The aim is to find the pressure that brings the product of resistivity and mean free path of Nb (bcc) to 3.90 ×10⁻¹⁶ Ω m², within 0.01 ×10⁻¹⁶ Ω m². Each run is a PBE calculation in Quantum ESPRESSO. For reference, the available settings are 0, 4, 8 and 16 GPa, and no others.

We begin at 0 GPa, which gives 3.96 ×10⁻¹⁶ Ω m².

A value above the target at the outermost setting leaves settings on one side only. The next, 8 GPa, yields 3.82 ×10⁻¹⁶ Ω m².

A linear estimate from the last two runs puts the target near 3.4 GPa. The closest setting that can be used is 4 GPa, and it gives 3.89 ×10⁻¹⁶ Ω m².

With this, the target of 3.90 ×10⁻¹⁶ Ω m² is reached within the tolerance, and no further runs are needed.